The question is at which biaxial strain in its plane the maximum zone-centre phonon frequency without LO shift of WTeSe (single layer) reaches 273.0 cm⁻¹, within 0.4 cm⁻¹. It is answered by PET-OMat-S calculations in UPET 0.3.1. Only the settings 0, +0.75, +1.5 and +2.25 % can be used for the runs.

At 0 %, a value of 275.4 cm⁻¹ is found in the first run. Too high a value was returned by the first run, made at an extreme setting. This left settings on a single side, of which +0.75 % was taken next. It gave 273.2 cm⁻¹. With this, the target of 273.0 cm⁻¹ is met within the tolerance, and the search is ended.